The task is to find, among 11 crystals that contain zinc, a crystal with an effective hole mass of 2.695 mₑ, within 0.100 mₑ. Each candidate is calculated in turn with PBEsol in CP2K. Before these calculations, all structures had been relaxed with r2SCAN.

Here is the minimum direct gap of each candidate, as found in earlier calculations.

```
candidate   structure  minimum direct gap (eV)
Zn2CdTe3       Cmc2_1                      0.8
Zn2SiSnO6          R3                      2.1
ZnCd6Te6Se         Cm                      0.5
Zn2CdSe3       Cmc2_1                      0.8
HfZn2SiO6          R3                      3.4
ZrZnN2           P3m1                      2.6
ScZn3InO6         R3m                      1.0
CaZnC2O6          R-3                      4.9
ZnSiO3           Imm2                      2.5
ZnSi2SnO6        C2/c                      3.3
ZnCd3SeS3          Pm                      1.0
```

Earlier results give us a hint for crystals that contain zinc. Those whose minimum direct gap is larger mostly have an effective hole mass that is larger, so we pick candidates with that in mind. The search begins with Zn2CdTe3, which gives 0.177 mₑ. The value falls short, so we look for a larger minimum direct gap. HfZn2SiO6 has 3.4 eV and gives 2.763 mₑ. That lies close enough to 2.695 mₑ, so this is the crystal the search was meant to find.